**Searching crystals of space group Pm that contain sulfur for a chosen minimum direct gap**

The question is which of 11 crystals of space group Pm that contain sulfur reaches a minimum direct gap of 0.71 eV, to within 0.02 eV. Each candidate is calculated separately with LDA, using Quantum ESPRESSO 7.5. The crystal structures were relaxed beforehand with a different method, rev-vdW-DF2.

The table below lists the mean atomic mass of each candidate, which is already known.

| candidate | mean atomic mass (u) |
|---|---|
| Ge4Se3S | 69.9 |
| Ge3SnS4 | 58.1 |
| GeSnSeS | 75.6 |
| WMo3Te4S4 | 92.5 |
| WTeS | 114.5 |
| Ge7SnSe6S2 | 72.8 |
| Ge4S3O | 50.3 |
| Ge4Te2SeS | 82.1 |
| Mo4Se7S | 80.7 |
| Ge4TeSeS2 | 70.2 |
| Pb4TeSeS2 | 137.4 |

For crystals of space group Pm that contain sulfur, earlier results give a useful rule: when the mean atomic mass is higher, the minimum direct gap is mostly smaller. The choice below follows this rule.

Candidate 1 is Pb4TeSeS2, with a calculated minimum direct gap of 0.50 eV. Too low. Following the rule of thumb, we pick WTeS, with a lower mean atomic mass of 114.5 u. The result is 0.72 eV. This crystal meets the target of 0.71 eV within the tolerance. The search ends here, after two runs.